### Identification of a crystal with a prescribed phonon-limited resistivity at 300 K among crystals that contain titanium

To identify which of 11 crystals that contain titanium reaches a phonon-limited resistivity at 300 K of 34 μΩ cm within 2 μΩ cm, the phonon-limited resistivity at 300 K is calculated candidate by candidate with r2SCAN as implemented in the unnamed plane-wave code. For each candidate, the Fermi velocity obtained in earlier calculations is given in the table below.

```
candidate,structure,mean Fermi velocity (×10⁵ m/s)
TiNbRuMo,F-43m,4.12
TiAl,P-3m1,3.98
TiW2,CdI2 type,3.79
TiTaRe2,P4mm,5.55
Ti2AlC,R3m,4.36
HfTiN2,P4/mmm,7.54
Zr2TiIn,P4/mmm,2.96
HfTiCO,P4/mmm,6.36
TiAl,P4/mmm,4.10
TiAlCuW,F-43m,2.14
Li2TiAl,Heusler,3.54
```

Earlier results indicate that, within crystals that contain titanium, the phonon-limited resistivity at 300 K mostly falls as the Fermi velocity rises: those with a higher Fermi velocity have a lower phonon-limited resistivity at 300 K. The search was directed on this basis.

1. Calculation of Li2TiAl as the first candidate yields 54 μΩ cm.
2. The result lies above the target. Accordingly, Ti2AlC, whose Fermi velocity of 4.36 ×10⁵ m/s is higher, is calculated next and gives 14 μΩ cm.
3. A linear estimate from the two most recent results suggests a Fermi velocity of roughly 3.95 ×10⁵ m/s. The closest candidate left is TiAl (P-3m1), at 3.98 ×10⁵ m/s, which yields 41 μΩ cm.
4. A straight line through the last two results places the target at a Fermi velocity of about 4.08 ×10⁵ m/s. Of the remaining candidates, TiAl (P4/mmm) comes nearest (4.10 ×10⁵ m/s) and gives 17 μΩ cm.

No further crystal was identified. From the results obtained so far and the rule used to guide the search, the desired crystal is expected to have a Fermi velocity between 3.98 ×10⁵ m/s and 4.10 ×10⁵ m/s, yet none of the remaining candidates falls in this interval. The closest value was found for TiAl (P-3m1), at 41 μΩ cm.